Calculations with LDA, performed in FLEUR, are used to find the pressure that brings the band gap of CsPbI3 (cubic perovskite) to 1.184 eV within 0.020 eV. The crystal structures were relaxed beforehand with PBEsol. Runs can be carried out at 0, 0.5, 1 and 2 GPa and at no other settings.

The initial run is performed at 1 GPa and gives 1.009 eV. As the value is too low and one run gives no indication of the direction to take, the calculation is repeated at 2 GPa, yielding 0.853 eV.

Assuming a linear dependence between the last two points, the target would be reached at about -0.12 GPa. At 0 GPa, the nearest setting available, 1.185 eV is obtained. The target value, 1.184 eV, is thus reached within the tolerance, and the search was stopped.